An effective electron mass of 0.270 mₑ, within 0.020 mₑ, is the target for a search among 12 crystals of three elements. Each candidate is calculated in turn with PBE in GPAW. For each candidate, the band gap has been obtained in earlier calculations. The values are as follows.

| candidate | band gap (eV) |
|---|---|
| Cd3Br4F2 (I4/mmm) | 1.69 |
| Cs4SnS4 (P-43m) | 2.17 |
| Cs3HBr2 (P-6m2) | 2.72 |
| NbBiO4 (Cmmm) | 1.42 |
| Hf2In2O7 (C2/m) | 2.61 |
| TaSbO5 (C2/m) | 1.78 |
| Al5AgS8 (F-43m) | 1.26 |
| Na2CO3 (P6_3/mmc) | 3.21 |
| ZrSiC2 (R3m) | 1.01 |
| Si2SnO6 (C2) | 3.28 |
| SrMgBr4 (P4/mmm) | 1.95 |
| In2CdS4 (spinel) | 1.06 |

Earlier results for crystals of three elements show that those with a larger band gap mostly have a larger effective electron mass. For crystals of three elements, this is used to guide the choice. The first candidate is In2CdS4, with a calculated effective electron mass of 0.107 mₑ. With the result too low, SrMgBr4 is calculated next, as its band gap of 1.95 eV is larger. The value obtained is 0.323 mₑ. A linear estimate from the last two results places the target at a band gap near 1.73 eV. The closest remaining candidate is Cd3Br4F2, at 1.69 eV, which yields 0.266 mₑ. This crystal is therefore the one sought, and the search ends after three runs.